For SrS (rock salt), we look for the biaxial strain in the (001) plane at which the longitudinal speed of sound comes to 5.24 km/s, within 0.01 km/s. Each run is a calculation with PBEsol in Quantum ESPRESSO 7.5. Calculations are available only at the following settings: -1.5, -0.75, 0, +0.75 and +1.5 %.

We start at 0 % and obtain 5.16 km/s. Too low, then. One result alone does not show the direction, so the next run is at +0.75 %. The result is 5.08 km/s. A linear estimate from the last two runs puts the target at about -0.75 %. The nearest setting we can use is -0.75 %, and it gives 5.23 km/s. This is within the tolerance of the target, so the search ends here.